# The transverse speed of sound of crystals of space group P-4m2: looking for a match

Among 13 crystals of space group P-4m2, the search is for a crystal with a transverse speed of sound of 2.14 km/s, allowing 0.06 km/s. Each candidate's transverse speed of sound is computed in turn with SevenNet-0 in SevenNet 0.13.0. Previous calculations have established the volume per atom of all the candidates, which are summarised in the table below.

```
candidate	volume per atom (Å³)
In2SbAs	32.983
In2AsP	27.742
ZnCdO2	14.584
Zr2HfTiSe8	23.230
B2AsP	12.835
Ni2CuAg3Sn2	16.191
MgCdSe2	28.404
Mg2SeS	25.019
MnFeCo3Ni3	10.954
GaInAs2	26.652
In2SbP	31.322
Cd2TeSe	33.063
GaBP2	15.669
```

Among crystals of space group P-4m2, previous calculations indicate that a larger volume per atom usually goes with a lower transverse speed of sound. This trend informs which candidate to examine next.

1. For In2SbP, the first crystal examined, the result is 1.59 km/s.
2. Since the value is too low, the next candidate should have a smaller volume per atom. Mg2SeS, with 25.019 Å³, gives 2.65 km/s.
3. A linear estimate from the last two results gives a volume per atom of about 28.052 Å³. In2AsP is nearest among those left. Its volume per atom is 27.742 Å³, and it gives 2.10 km/s.

That matches the target of 2.14 km/s, so this crystal is the one being looked for.